We look for the strain along [100] under uniaxial stress that gives ZrTiI2N2 (Pmm2) a minimum direct gap of 0.57 eV, within 0.01 eV, using r2SCAN+rVV10 calculations in VASP. Before these calculations, the structures had been relaxed with another method, PBE+D3(BJ). Keep in mind that calculations are possible at -2.4, -1.6, -0.8 and 0 % only.

Starting at -0.8 %, the result is 0.67 eV.

At this point the result is too high, but one run cannot show the direction. A second run at -2.4 % yields 0.57 eV. Since this is within the tolerance, no further runs are needed. In total the search took two runs.